Among 8 crystals that contain rubidium, the target is an effective electron mass of 0.48 mₑ to within 0.01 mₑ. Calculations use LDA in CP2K 2026.2 and treat one candidate at a time. The structures had been relaxed with PBE before these calculations.

For each candidate, the minimum direct gap is known from earlier calculations:

| candidate | minimum direct gap (eV) |
|---|---|
| RbScSiO4 (P6_3) | 4.05 |
| RbK3F4 (Cmmm) | 5.47 |
| RbInSiO4 (P6_3) | 2.67 |
| RbAlSiO4 (P6_3) | 4.31 |
| RbNa3F4 (Cmmm) | 5.15 |
| RbCaIBr2 (Pmma) | 3.18 |
| RbGaSiO4 (P6_3) | 3.72 |
| Rb3NaH4 (Pmmm) | 1.79 |

Among crystals that contain rubidium, a larger minimum direct gap has mostly gone with a larger effective electron mass in earlier results, and the search uses this as a guide. We start with RbNa3F4: 0.87 mₑ. To bring the value down, Rb3NaH4 is chosen for its smaller minimum direct gap of 1.79 eV. It yields 0.44 mₑ. Below target, so the search moves to RbInSiO4, with a larger minimum direct gap (2.67 eV), and obtains 0.47 mₑ. The search therefore ends: this is the crystal sought.